## Locating a target value of formation energy among crystals of the Cu3Au type

This section describes a search among 10 crystals of the Cu3Au type for a formation energy of -0.6338 eV/atom (tolerance 0.0300 eV/atom). Candidates were calculated sequentially with WC in Quantum ESPRESSO 7.5. The candidates and their known mean atomic mass are as follows.

```
candidate  mean atomic mass (u)
TaPd3                       125
TaRh3                       122
ZrAl3                        43
TaRu3                       121
TiPt3                       158
TiPd3                        92
Al3Cu                        36
TaIr3                       189
CoTc3                        87
Al3Ag                        47
```

For crystals of the Cu3Au type, earlier calculations indicate that the formation energy is mostly lower where the mean atomic mass is higher. This relation informed the order in which candidates were examined. For TaRu3, taken first, the result is -0.1802 eV/atom. As the result exceeds the target, we turned to TaIr3, whose mean atomic mass is higher (189 u). The calculated value is -0.6859 eV/atom. The result is under the target, so we moved to TiPt3, a crystal with a lower mean atomic mass (158 u). Its value is -0.8837 eV/atom. That TiPt3 lies further from the target than expected shows that the mean atomic mass is not all that matters. Since the result is too low, a candidate with a lower mean atomic mass was selected, namely TaRh3 (122 u), which gives -0.6270 eV/atom. This crystal is therefore the one sought, and the search ends here.